## Which biaxial strain in the (0001) plane yields the wanted minimum direct gap for YAl2InO6 (R32)

The minimum direct gap of YAl2InO6 (R32) should come to 2.67 eV, within 0.02 eV. The biaxial strain in the (0001) plane that achieves this is sought with PBE in VASP 6.6.1. Runs are possible only at -3, -2, -1 and 0 %.

The first run, at 0 %, gives 2.23 eV. Run one took an extreme setting and fell short. Settings on one side are all that is left. Trying -2 % gives 2.53 eV. From the last two runs, a linear estimate gives roughly -2.9 %. -3 % is the nearest setting on offer, and it yields 2.67 eV. Here the search ends, since the result is within the tolerance.